## KNa2Cl3 (Immm): adjusting strain along [100] under uniaxial stress to reach a given minimum direct gap

This entry determines, by AM05 calculations in SIESTA 5.4.2, the strain along [100] under uniaxial stress at which KNa2Cl3 (Immm) attains a minimum direct gap of 4.986 eV within 0.004 eV. Calculations can be done at 0, +1, +2 and +3 % and at no other settings.

At 0 % the result is 5.000 eV.

I began at an extreme setting, and the value came out too high. That leaves the settings on a single side, and of these I take +1 % next. The result is 4.985 eV. The result falls inside the tolerance, and I stop the search at this point.